Steering the minimum direct gap of Zn3HgSe2S2 (Cm) with the strain along [100] under uniaxial stress

This search looks for the strain along [100] under uniaxial stress that gives Zn3HgSe2S2 (Cm) a minimum direct gap of 0.45 eV, within 0.01 eV. Each run is a calculation with PBEsol in Quantum ESPRESSO 7.5. Runs were possible at a fixed set of values, namely -1.5, -0.75, 0, +0.75 and +1.5 %.

The search begins at +1.5 %, which gives 0.36 eV. The first run sat at one end of the range of settings, and its result came out too low. That leaves settings on one side only. The next run, at +0.75 %, gives 0.40 eV.

Drawing a straight line through the last two results points to about -0.19 %. The closest setting we can use is 0 %. It gives 0.42 eV. The step helped, but it fell short. We go further, to -0.75 %. There the value is 0.45 eV. This meets the target closely enough, and the search ends.